The goal was to find, among 10 crystals that contain cadmium, a crystal with a longitudinal speed of sound of 3.848 km/s, give or take 0.060 km/s. Candidates were calculated one by one with HSE06 in the unnamed code.

The volume per atom of the candidates had been calculated before, and the values appear in the table below.

| candidate | volume per atom (Å³) |
|---|---|
| Mg2Cd2Te3S (Cm) | 31.447 |
| Cd5PbS6 (C2/m) | 21.266 |
| GaCdCuS3 (Cm) | 20.974 |
| MnCd2Re5Ge4 (Cmmm) | 17.902 |
| CdPb3Se4 (Pm-3m) | 27.878 |
| MgCdSe2 (P-4m2) | 27.640 |
| La2CdCu (P4/mmm) | 27.644 |
| CdPbS2 (C2/m) | 23.457 |
| CdPbSe2 (P4/mmm) | 26.276 |
| Mg2Cd3Te5 (I-4m2) | 34.692 |

Previous calculations on crystals that contain cadmium had shown a tendency for the longitudinal speed of sound to be lower when the volume per atom was larger. That tendency guided which candidate came next.

The calculation for CdPbSe2, the first candidate, gave 3.517 km/s. Too low, and the search moved to a smaller volume per atom, choosing CdPbS2 (23.457 Å³), which gave 3.818 km/s. This crystal met the target, and the search ended there.